### A crystal with a chosen band gap among crystals that contain antimony

Candidates from a set of 11 crystals that contain antimony are calculated one at a time with TASK in VASP, until one shows a band gap of 1.8 eV within 0.1 eV. We use crystal structures that were previously relaxed with r2SCAN.

We list the known mean atomic mass of all candidates below.

```
candidate     structure  mean atomic mass (u)
BSb                R-3m                 66.28
AlGa3Sb3P          Pmm2                 79.05
Ga2InSb2P          P3m1                 88.13
CdSnSb2           P-4m2                118.66
Al4Sb3P           P-43m                 63.02
Al5GaSb6           P3m1                 77.93
Al2GaSbAs2         P3m1                 65.88
ZnAlSbS             R3m                 61.55
InSb        zinc blende                118.29
Al3GaSb3P           R3m                 68.37
CaAlSbS             R3m                 55.22
```

We rely on earlier results for crystals that contain antimony, in which a higher mean atomic mass mostly accompanies a smaller band gap, to select among the candidates.

1. A first calculation for CdSnSb2 gives 0.0 eV.
2. To bring the value up, we select Al3GaSb3P, whose mean atomic mass of 68.37 u is lower, and obtain 1.2 eV.
3. Since the result is too low, the next candidate has a lower mean atomic mass. For CaAlSbS (55.22 u), we obtain 2.6 eV.
4. A linear estimate from the last two points suggests a mean atomic mass near 62.73 u. The closest remaining candidate is Al4Sb3P, at 63.02 u, giving 1.8 eV.

This crystal therefore matches the target of 1.8 eV, and the search stops after four runs.